At which biaxial strain in the (0001) plane does the minimum direct gap of ScAlN2 (R-3m) come to 1.59 eV, within 0.01 eV? The search answers this with PBE calculations in Quantum ESPRESSO 7.5. The crystal structures had been relaxed with LDA before these calculations. Calculations are available only at -1, 0, +1 and +2 %.

The starting point is 0 %. There the value is 1.51 eV. This value is too low. One run does not show which way to go. A second run is therefore made at +2 %. It gives 1.68 eV. The straight line through the last two points gives +0.9 %. The nearest possible setting is +1 %. There the value is 1.60 eV. The tolerance is met. The search took three runs in total.